We search 11 crystals with the cubic perovskite structure for a lattice parameter a of 4.064 Å within 0.010 Å, running WC in SIESTA 5.4.2 for one candidate after another. The table below lists the known mean atomic mass for every candidate.

```
candidate  mean atomic mass (u)
LaTiO3                     47.0
CaSnO3                     41.4
BaZrO3                     55.3
CaTiO3                     27.2
SnPbO3                     74.8
BaGeO3                     51.6
MgHgF3                     56.4
ScAgO3                     40.2
CaHfO3                     53.3
LaMnO3                     48.4
CsPbF3                     79.4
```

The choice of candidate follows a trend seen in earlier results for crystals with the cubic perovskite structure: a higher mean atomic mass mostly comes with a larger lattice parameter a.

Starting with LaTiO3, we obtain a lattice parameter a of 3.917 Å. The result is below the target. We move to a higher mean atomic mass and try BaZrO3 (55.3 u), which gives 4.190 Å. A linear estimate from the last two results points to a mean atomic mass near 51.5 u. The closest remaining candidate is BaGeO3, at 51.6 u, with a result of 3.945 Å. A straight line through the two latest results suggests a mean atomic mass of about 53.4 u. The next run is for CaHfO3, at 53.3 u, and gives 4.068 Å. This crystal meets the target of 4.064 Å within tolerance, so the search stops.